Among 8 films with (0001) faces, a crystal with a surface energy of 0.714 J/m² within 0.100 J/m² is sought. The candidates are calculated one after another with EAM in LAMMPS. Earlier calculations provide the mean nearest-neighbour distance for each candidate, as summarized below.

```
candidate     crystal structure    film  mean nearest-neighbour distance (Å)
Pb(0001)                    hcp   8.7 Å                               3.4403
TiW4(0001)                 R-3m   4.6 Å                               2.6464
Fe3Ni2(0001)               R-3m   4.0 Å                               2.3800
TaCo3(0001)                R-3m  16.4 Å                               2.5431
TiTa2(0001)               P-3m1   8.5 Å                               2.7287
W4Mo(0001)                 R-3m   4.5 Å                               2.6263
Zr2Ta3(0001)               R-3m   4.9 Å                               2.7771
TiNi3(0001)            P6_3/mmc   6.2 Å                               2.5531
```

In earlier results for films with (0001) faces, crystals with a larger mean nearest-neighbour distance were mostly found to have a lower surface energy, and this was taken into account in choosing the next candidate.

1. The first candidate is TaCo3(0001), for which a surface energy of 2.035 J/m² is obtained.
2. The result lies above the target. Accordingly, Zr2Ta3(0001), whose mean nearest-neighbour distance of 2.7771 Å is larger, is calculated next and gives 1.915 J/m².
3. The value is too high, and Pb(0001), having a larger mean nearest-neighbour distance of 3.4403 Å, is therefore examined. It gives 0.347 J/m².

After three runs, the search was concluded without a match. A mean nearest-neighbour distance between 2.7771 Å and 3.4403 Å is indicated for the sought crystal by the guiding rule and the data collected, but no untried candidate lies within that range. The nearest result was that of Pb(0001), 0.347 J/m².